# Tuning the mean nearest-neighbour distance of InCo3SnS2 (R-3m) through the biaxial strain in the (11-20) plane

At which biaxial strain in the (11-20) plane does the mean nearest-neighbour distance of InCo3SnS2 (R-3m) reach 2.317 Å, within 0.001 Å? Calculations with PBE in GPAW are used to find out. Only the settings -1.5, 0, +1.5 and +3 % can be computed.

The first run, at +3 %, gives 2.326 Å.

It is established that stretching a crystal usually moves its atoms apart. With the value so far too high, the search continues at 0 %. The result is 2.317 Å. This is within the tolerance, and the search ends.